Goal: find the pressure at which B2PN (P-6m2) has a minimum direct gap of 0.428 eV, within 0.004 eV. We use rev-vdW-DF2 calculations in Quantum ESPRESSO. Values are available at 0, 1.5, 3, 4.5 and 6 GPa. Other settings have no entries.

We start at 0 GPa. This gives 0.474 eV. At the end setting of the first run, the value was too high. So the search can only move one way. 1.5 GPa comes next, with a result of 0.450 eV. By a straight line through the last two points, the target lies at about 2.9 GPa. Nearest setting: 3 GPa. Result: 0.428 eV. The result is within the tolerance, so no further run is needed.